The mean nearest-neighbour distance of AlIn2SbAs2 (P3m1) is to be brought to 2.5567 Å, within 0.0030 Å, by choosing the pressure. Calculations use LDA in CP2K 2026.2. Only the settings 0, 1, 2 and 3 GPa are available for calculation.

Starting at 2 GPa, the result is 2.5648 Å. The search has so far given a value that is too high. We used the fact that pressure usually brings the atoms closer together to choose the next setting. That setting is 3 GPa. The result is 2.5516 Å. The settings 2 GPa and 3 GPa are neighbours among those available. The target of 2.5567 Å lies between their results. Neither result is within the tolerance. The closer one comes from 3 GPa, with 2.5516 Å. A straight line between the two results reaches the target at about 2.6 GPa.